# Search over biaxial strain in the (0001) plane for a target strain normal to the plane in TiTaAlC (P-3m1)

The question is at which biaxial strain in the (0001) plane the strain normal to the plane of TiTaAlC (P-3m1) reaches -1.31 %, within 0.20 %. Calculations with PBEsol in GPAW 26.7.0 answer it. Runs are available only at -3, -1.5, +1.5 and +3 %.

At +3 %, the first run gives -1.81 %.

So far the result is too low. Because a crystal that is stretched in a plane usually gets thinner across it, the search moved to +1.5 %. That run gave -0.89 %.

The search ends without a match. The target of -1.31 % falls between the results for +1.5 % and +3 %. These are adjacent settings. Neither is within the tolerance. +1.5 % comes closest, at -0.89 %. Interpolating linearly gives about +2.2 %.